### Target surface energy in films with (110) faces

Among 8 films with (110) faces, one with a surface energy of 0.502 J/m², within 0.070 J/m², is sought. The surface energy is obtained with r2SCAN in VASP, one candidate per run.

For each candidate, the mean nearest-neighbour distance from earlier calculations is given below.

```json
[
  {"candidate": "Zr5Te4(110)", "crystal structure": "I4/m", "film": "22.8 Å", "mean nearest-neighbour distance (Å)": 2.936},
  {"candidate": "SrCaPCl(110)", "crystal structure": "P4/mmm", "film": "15.2 Å", "mean nearest-neighbour distance (Å)": 2.879},
  {"candidate": "NbN(110)", "crystal structure": "I4_1md", "film": "6.1 Å", "mean nearest-neighbour distance (Å)": 2.129},
  {"candidate": "WAs(110)", "crystal structure": "I4_1md", "film": "7.1 Å", "mean nearest-neighbour distance (Å)": 2.499},
  {"candidate": "CdSe(110)", "crystal structure": "zinc blende", "film": "8.7 Å", "mean nearest-neighbour distance (Å)": 2.605},
  {"candidate": "CdGeP2(110)", "crystal structure": "I-42d", "film": "6.1 Å", "mean nearest-neighbour distance (Å)": 2.340},
  {"candidate": "TaP(110)", "crystal structure": "I4_1md", "film": "4.7 Å", "mean nearest-neighbour distance (Å)": 2.483},
  {"candidate": "Mo6C5(110)", "crystal structure": "C2/m", "film": "13.2 Å", "mean nearest-neighbour distance (Å)": 2.044}
]
```

The candidates are films with (110) faces. For such films with (110) faces, earlier results link a larger mean nearest-neighbour distance with a lower surface energy in most cases. The choice relies on this link. The first calculation, for CdGeP2(110), yields a surface energy of 0.746 J/m². Above target. Next is TaP(110), chosen for its larger mean nearest-neighbour distance (2.483 Å), with the result 2.124 J/m². Contrary to the expected trend, TaP(110) moved the value away from the target. The mean nearest-neighbour distance is therefore not the only factor, and the search goes on. Since the value is above the target, a crystal with a larger mean nearest-neighbour distance is chosen next. This is Zr5Te4(110) (2.936 Å), which gives 0.495 J/m². The result matches the target of 0.502 J/m² within the tolerance, so this crystal is the one sought.